### Which strain along [0001] under uniaxial stress gives SiGe2Sn (R3m) the wanted density

The question was at which strain along [0001] under uniaxial stress the density of SiGe2Sn (R3m) reached 4.88 g/cm³, within 0.01 g/cm³. We answered it with PET-MAD-S 1.6 calculations in UPET. We could run the calculations at -2.4, -1.2, 0, +1.2 and +2.4 % and at no other settings.

At +2.4 %, the first run gave 4.78 g/cm³.

We had a value that was too low. The physics was clear: stretching a crystal usually lowers its density. So 0 % came next. Its result was 4.85 g/cm³.

From the last two runs, a straight line gave about -1.0 %. We took -1.2 %, the closest available. It gave 4.88 g/cm³.

The result was close enough to the target of 4.88 g/cm³. The search ended after three runs.